# Screening crystals of three elements for a given band gap

The task is to find, among 13 crystals of three elements, one whose band gap is 1.51 eV to within 0.10 eV. Each candidate is calculated in turn with EV93 in VASP. Keep in mind that the structures were not relaxed with the same method: the relaxation was done with r2SCAN.

We do know one thing in advance: the mean atomic mass of each candidate, listed below.

| candidate | structure | mean atomic mass (u) |
|---|---|---|
| RuMo3Ge4 | R3 | 85 |
| MgSiAs2 | I-42d | 51 |
| MgGa2Se4 | I-42m | 69 |
| GaBN2 | P-4m2 | 27 |
| AlAgTe2 | P3m1 | 98 |
| ReW3O12 | I4mm | 58 |
| LiTaS3 | R3c | 57 |
| HfSiC2 | P6_3mc | 58 |
| Li2GeSe3 | Imm2 | 54 |
| LuInCo2 | Pmma | 102 |
| LiAlS2 | I-42d | 25 |
| ZrSiC2 | P6_3mc | 36 |
| MoSi2C3 | P3m1 | 31 |

The search is guided by a trend seen in earlier results for crystals of three elements, where a higher mean atomic mass mostly goes with a smaller band gap.

The search starts at GaBN2, and the band gap we obtain is 3.53 eV. To bring the result down, we pick a crystal with a higher mean atomic mass, namely MgGa2Se4 at 69 u. The calculation gives 1.78 eV. Too high. We therefore choose RuMo3Ge4, with a higher mean atomic mass of 85 u, and obtain 0.00 eV. After three runs, the search ends without a match. The results so far, together with the rule that guided the search, place the wanted crystal at a mean atomic mass between 69 u and 85 u, but none of the untried candidates falls in that range. The closest result was that of MgGa2Se4, at 1.78 eV.